I tried to determine the thickness of a film with (10-10) faces at which CdS (wurtzite) reaches a band gap of 1.840 eV, allowing a deviation of 0.030 eV. All runs were done with r2SCAN in GPAW. The settings available to me were 3.6, 7.1, 10.7 and 14.3 Å, and no others.

At 14.3 Å, where I began, the value came out as 1.746 eV. The starting setting was already at the limit of the range, and the value was too low, so only one direction was left to search. The run with 7.1 Å gave 1.982 eV.

One of the runs at 7.1 Å and 14.3 Å was above the target and the other below, so I chose 10.7 Å between them and got 1.832 eV. The result is within the tolerance, which ended the search after three runs.